The task was to set the biaxial strain in the (110) plane so that MoSiGe (I4mm) had a volume per atom of 13.519 Å³, within 0.060 Å³. Calculations with PBEsol in GPAW 26.7.0 answered it. We could run the calculations at -2.4, -1.2, 0, +1.2 and +2.4 % and at no other settings.

The search began at 0 %, which gave 14.069 Å³. We had a value that was too high. The physics was clear: stretching a crystal usually gives it more volume. So -2.4 % came next. Its result was 13.519 Å³. The target of 13.519 Å³ was met at -2.4 %, with 13.519 Å³. That took two runs.